Which of 10 films that contain magnesium has an electron affinity of 3.99 eV, within 0.04 eV? To answer this, the electron affinity is calculated for one candidate at a time with LDA in GPAW. The calculations start from structures previously relaxed with PBEsol. The following table lists the band gap of each candidate, known from earlier calculations.

| candidate | crystal structure | film | band gap (eV) |
|---|---|---|---|
| Mg3H2Cl4(100) | I4/mmm | 14.6 Å | 3.7 |
| MgZn3Se2S2(11-20) | P3m1 | 9.8 Å | 2.1 |
| MgF2(100) | rutile | 11.6 Å | 6.3 |
| MgSiAs2(110) | I-42d | 10.5 Å | 0.9 |
| Mg5Si5Bi2As8(11-20) | – | 10 Å, Bi at the surface | 0.2 |
| MgGeN2(11-20) | P3m1 | 9.6 Å | 0.8 |
| Mg2Zn3SnO6(10-10) | – | 10 Å, Sn at the surface | 1.2 |
| MgCdTeS(11-20) | P3m1 | 8.6 Å | 1.8 |
| MgH2(100) | rutile | 20.1 Å | 2.9 |
| MgZnO2(11-20) | P3m1 | 6.5 Å | 2.2 |

For films that contain magnesium, earlier results indicate that the electron affinity is mostly smaller where the band gap is larger. This trend guides the choice.

1. First in line is Mg3H2Cl4(100). Its calculated electron affinity is 3.82 eV.
2. Since the result falls short of the target, the next candidate is MgZnO2(11-20), with a smaller band gap of 2.2 eV. Its result is 4.01 eV.

The result matches the target of 3.99 eV within the tolerance, so this is the crystal that was looked for.